This entry determines the shear strain between [110] and [001] at which BeTe (zinc blende) attains a minimum direct gap of 3.556 eV, within a tolerance of 0.040 eV. The calculations use r2SCAN and were run in the unnamed code. It should be understood that results can be obtained solely at 0, +2.25, +4.5 and +6.75 %.

The first run, at +6.75 %, gives 3.253 eV.

A value that is too low at the extreme setting used first confines the search to one side. Accordingly, the next run is made at +4.5 % and gives 3.533 eV.

The deviation from the target is within the tolerance, and the search ends here.